### Searching crystals that contain fluorine for a wanted minimum direct gap

We looked for a crystal among 10 crystals that contain fluorine whose minimum direct gap is 3.826 eV, within 0.200 eV, calculating one candidate at a time using PBEsol in FLEUR. The geometries used here come from an earlier relaxation with r2SCAN, not with the method that produced the tabulated values.

The candidates are listed below together with their mean atomic mass, which was already available.

| candidate | structure | mean atomic mass (u) |
|---|---|---|
| Rb2SiF6 | Fm-3m | 34.8 |
| K2SiF6 | Fm-3m | 24.5 |
| In2SiF6 | Fm-3m | 41.3 |
| Cs2NiF6 | Fm-3m | 48.7 |
| ZnTlF3 | cubic perovskite | 65.4 |
| LaOF | R-3m | 58.0 |
| Cs2NaAlF6 | Fm-3m | 43.0 |
| NaBiF4 | R-3m | 51.3 |
| CaSiF6 | Fm-3m | 22.8 |
| Cs2SiF6 | Fm-3m | 45.3 |

For crystals that contain fluorine, previous calculations suggest a simple rule: where the mean atomic mass is higher, the minimum direct gap is mostly smaller. The next candidate is picked accordingly.

The first candidate is NaBiF4, whose minimum direct gap comes out at 4.435 eV. That is too high, so a crystal with a higher mean atomic mass comes next: LaOF, with a mean atomic mass of 58.0 u. It gives 4.174 eV. Since the value is too high, the next candidate should have a higher mean atomic mass. That is ZnTlF3, at 65.4 u, and it yields 3.910 eV. The search is finished: this is the crystal that was sought, found after three runs.